In this exercise we ask at which biaxial strain in the (001) plane the Fermi velocity of NiSe (rock salt) reaches 6.968 ×10⁵ m/s, within 0.009 ×10⁵ m/s. We answer the question with PBEsol calculations in VASP 6.6.1. Only 0, +0.5, +1 and +1.5 % are available as settings for the runs, and any answer must be chosen from among them.

A first run at 0 % gives a value of 7.077 ×10⁵ m/s. Since the first run already sat at an end of the range and came out too high, the search can only move the other way. +0.5 % gives 7.026 ×10⁵ m/s. If we draw a straight line through the two most recent results, it meets the target near +1.07 %. We therefore run at +1 %, the closest setting we can use, and get 6.964 ×10⁵ m/s. This meets the target of 6.968 ×10⁵ m/s within the tolerance, and the search is complete.